## Finding the biaxial strain in the (001) plane that gives Co3Ni3Pt2 (P-4m2) a chosen in-plane stress

The biaxial strain in the (001) plane is adjusted until the in-plane stress of Co3Ni3Pt2 (P-4m2) lies within 0.6 GPa of 2.7 GPa. Each run uses PBEsol as implemented in VASP 6.6.1. The calculations are available only at the following settings: -2, -1, +1 and +2 %.

A first calculation is made at +2 %. It yields 5.5 GPa. The value obtained so far was too high. It is known that more stretching needs more tensile stress. The next run therefore used +1 %, on the side this points to. It gave 2.9 GPa. The target was 2.7 GPa, and this result lies within the tolerance. The search therefore ends.